## Selection among crystals that contain aluminium by band gap

Among 13 crystals that contain aluminium we look for a crystal whose band gap is 8.7 eV to within 0.3 eV. Each candidate is calculated separately with DD-RSH-CAM, using VASP. Structural relaxation preceded the calculations and was done with PBEsol.

The mean atomic mass of each candidate is already known and listed below.

```
candidate	structure	mean atomic mass (u)
Li3Al2GaO6	C2/m	20.04
ZnAlAsS	R3m	49.84
Al3SbAs2	Imm2	58.76
Zn3Al3As2PS3	Cm	46.17
ZnAlPS	R3m	38.85
ScAlIn2N4	R3m	44.70
MgZnAl2Ga2O8	Imm2	29.36
AlGaAsP	Pmm2	50.65
ZnAlGaO4	Imma	32.30
Mg2ZnAl3Sb3Te3	Cm	78.58
Li3AlGa2O6	C2/m	23.60
MgHfAl2O6	R3	35.28
ZnAlSbTe	R3m	85.43
```

For crystals that contain aluminium, earlier results suggest that a higher mean atomic mass usually comes with a smaller band gap, so the choice follows that trend.

1. We start with Mg2ZnAl3Sb3Te3, which gives 2.2 eV.
2. The last value is too low. Choosing a lower mean atomic mass leads to MgHfAl2O6, with a mean atomic mass of 35.28 u, which gives 8.6 eV.

Its result lies within the tolerance, so this is the crystal that was looked for.